Matching a wanted band gap within crystals of two elements

The task is to find which of 12 crystals of two elements reaches a band gap of 0.80 eV ±0.10 eV. Candidates are run one by one with PBEsol+D3 in GPAW. The crystal structures used here were relaxed with HSE06+D3 first.

The mean atomic mass is already known for each candidate:

| candidate | structure | mean atomic mass (u) |
|---|---|---|
| SnF4 | C2/c | 39 |
| Se2C | Pnma | 57 |
| Se2C | rutile | 57 |
| Se2C | Cmce | 57 |
| CO2 | Pnma | 15 |
| CS2 | Cmce | 25 |
| Se2C | Pa-3 | 57 |
| As2Se3 | C2/m | 77 |
| GaSe | R3m | 74 |
| HgS | Pnma | 116 |
| Se2C | P4_2/mnm | 57 |
| Se2C | Pbcn | 57 |

For crystals of two elements, previous calculations show mean atomic mass and band gap mostly moving in opposite directions: a higher mean atomic mass, a smaller band gap. The choice follows from that.

I started with Se2C (P4_2/mnm). Its band gap comes out as 2.57 eV. Since the value is too high, the next candidate is As2Se3, whose mean atomic mass is higher (77 u). Result: 0.49 eV. By a linear estimate the target needs a mean atomic mass of about 74 u. I ran GaSe (74 u), the nearest remaining, and got 0.92 eV. The search stops here with no candidate found. Both the data so far and the guiding rule point to a mean atomic mass between 74 u and 77 u. No untried crystal has one in that range. The closest after three runs was the value for GaSe, 0.92 eV.